Search over biaxial strain in the (100) plane for a wanted bulk modulus of AlInP2 (P-4m2)

Calculations with PBEsol in Quantum ESPRESSO determine the biaxial strain in the (100) plane that brings the bulk modulus of AlInP2 (P-4m2) to 65.9 GPa within 0.5 GPa. Only the settings 0, +0.8, +1.6 and +2.4 % are available for runs.

Run 1 at +0.8 %: 73.0 GPa. The value is too high, and the direction is not yet known. A second run at +2.4 % gives 65.8 GPa. The search is complete after two runs, as this result lies within tolerance. Exactly 65.9 GPa lies at about +2.378 %, interpolated between runs.